I am looking for a crystal among 11 crystals of three elements whose minimum direct gap is 0.91 eV, give or take 0.10 eV. Each candidate is calculated separately with rev-vdW-DF2 in CP2K. The crystal structures were relaxed beforehand with r2SCAN. Known values of the mean atomic mass for all candidates:

```
candidate	mean atomic mass (u)
Li5Cl2F3 (R-3m)	16
Si3SnO8 (P2/m)	28
HfSn3O8 (C222)	55
YTaO4 (I-4m2)	56
Al5BN6 (P3m1)	19
RuPSe (P2_1/c)	70
ScAl5N6 (C2/m)	22
Na2Hf3Cl8 (R3m)	67
TiZnO3 (R-3)	32
Sc2GaN3 (P-3m1)	34
NaSbF4 (R-3m)	37
```

Earlier results for crystals of three elements show that those with a higher mean atomic mass mostly have a smaller minimum direct gap. This relation guides the choice among the candidates. The first candidate is YTaO4, with a minimum direct gap of 3.13 eV. The value lies above the target, which points to a higher mean atomic mass. The next candidate is RuPSe, with 70 u, and it yields 0.88 eV. RuPSe reaches 0.88 eV, close enough to 0.91 eV, and ends the search.